Finding the biaxial strain in the (0001) plane that gives GaN (wurtzite) a wanted longitudinal speed of sound

Using PBEsol in Quantum ESPRESSO 7.5, the longitudinal speed of sound of GaN (wurtzite) is calculated at several values of the biaxial strain in the (0001) plane until it comes to 7.04 km/s, within 0.02 km/s. Possible runs are restricted to the settings 0, +1, +2 and +3 %.

Run 1 is at 0 %. It gives 7.36 km/s.

Next run: +2 %, which gives 7.16 km/s. It was chosen because the first run used a setting at one end of the range and gave too high a value, so all remaining candidates lie on one side.

From the last two results, a straight line meets the target at roughly +3.2 %. The run at +3 %, the closest available, gives 7.05 km/s.

This is within the tolerance, so the search stops here.